The goal is a mean nearest-neighbour distance of 2.065 Å for Zr3HfO8 (P-4m2), within 0.001 Å. We vary the biaxial strain in the (100) plane and calculate with AM05 in SIESTA 5.4.2. Calculations are available only at 0, +0.75, +1.5 and +2.25 %.

Run one uses +2.25 % and gives 2.061 Å. The search began at an end of the available settings. That result falls short of the target. The next candidate is +1.5 %, on the only side left. It yields 2.065 Å. The result lies within the tolerance. The search ends after two runs.